**Locating a crystal with a specified density among crystals that contain scandium**

Target: a density of 3.288 g/cm³, within 0.100 g/cm³, among 13 crystals that contain scandium. Candidates are calculated sequentially with PBE in the unnamed plane-wave code.

Each candidate's mean atomic mass has already been determined and is shown in the following table.

```
candidate	mean atomic mass (u)
ScAs4 (Cmmm)	68.93
Sc2GaBiO2 (P4mm)	66.77
Sc2GaP3 (P4/mmm)	42.09
LaSc2F (P6/mmm)	61.95
ScW (rock salt)	114.40
ScTe2 (fluorite)	100.05
Sc2SnSe5 (P-3m1)	75.43
ScSb2N3 (P4/mmm)	55.08
ScSb3S (Pm-3m)	88.46
ScI2Cl (P6/mmm)	83.55
ScAl2N3 (P6/mmm)	23.49
Sc4Al (P6_3/mmc)	41.36
Sc4GeSe (I4/mmm)	55.24
```

In earlier results for crystals that contain scandium, crystals whose mean atomic mass is higher mostly have a density that is higher as well. This trend steers the search. The search starts with ScSb2N3. Its density comes out at 5.526 g/cm³. Too high. The next choice is ScAl2N3, whose mean atomic mass of 23.49 u is lower, and it yields 2.355 g/cm³. A straight line through the last two results puts the target at a mean atomic mass of about 32.78 u. Of the remaining candidates, Sc4Al comes closest (41.36 u), and it gives 2.955 g/cm³. As the value falls short of the target, a crystal with a higher mean atomic mass is chosen next. This is Sc2GaP3, at 42.09 u, and the result is 3.301 g/cm³. This crystal meets the target of 3.288 g/cm³, which concludes the search after four runs.